Among 12 nitrogen-doped crystals, one with a substitution energy of 1.7 eV is sought, within 0.3 eV. The candidates are calculated one by one with PBE in VASP.

Previously calculated values of the change in volume per atom are shown below. Each row is one candidate.

\begin{tabular}{lrrr}
\hline
candidate & crystal structure & defect & change in volume (\%) \\
\hline
Zn3Cd2O5 & Cm & N-doped, cell of 30 atoms & 0.052 \\
Si5GeC6 & P3m1 & N-doped, cell of 48 atoms & -0.228 \\
YB2C2 & P4/mbm & N-doped, cell of 30 atoms & -0.090 \\
InCu3O2 & R-3m & N-doped, cell of 24 atoms & -1.545 \\
Mg2Zn3O5 & R3m & N-doped, cell of 30 atoms & 0.132 \\
YNbO4 & P2/c & N-doped, cell of 24 atoms & 0.708 \\
Ti3AlC2 & P6\_3/mmc & N-doped, cell of 48 atoms & -0.419 \\
MgAl2O4 & R3m & N-doped, cell of 28 atoms & 0.971 \\
Mg2CdO3 & P-3m1 & N-doped, cell of 24 atoms & 0.722 \\
Al2CS & R3m & N-doped, −2\% biaxial strain in the (0001) plane, cell of 28 atoms & -0.766 \\
Mg3SeO2 & P-3m1 & N-doped, cell of 24 atoms & -1.091 \\
HfNbAlC & P-3m1 & N-doped, cell of 32 atoms & -0.312 \\
\hline
\end{tabular}

The choice of candidate relies on earlier results for nitrogen-doped crystals. In those results, the substitution energy is mostly higher where the change in volume per atom is larger.

1. For N-doped YNbO4, the first candidate, the substitution energy is 5.1 eV.
2. The value is too high. The next crystal, N-doped Si5GeC6, has a smaller change in volume per atom of −0.228 %. The result is 0.2 eV.
3. A straight line through the last two results puts the target at a change in volume per atom of about 0.059 %. Of the crystals left, N-doped Zn3Cd2O5 comes nearest, with 0.052 %. It gives 4.5 eV.
4. A linear estimate from the last two results points to a change in volume per atom near −0.130 %. The closest remaining candidate is N-doped YB2C2 (−0.090 %). Its result is 3.4 eV.

The search stops with no crystal found. To fit, a crystal would need a change in volume per atom of at least −0.228 % and at most −0.090 %. This follows from the results of four runs and from the rule used to pick candidates. No remaining candidate has such a change in volume per atom. The nearest value came from N-doped Si5GeC6, which has 0.2 eV.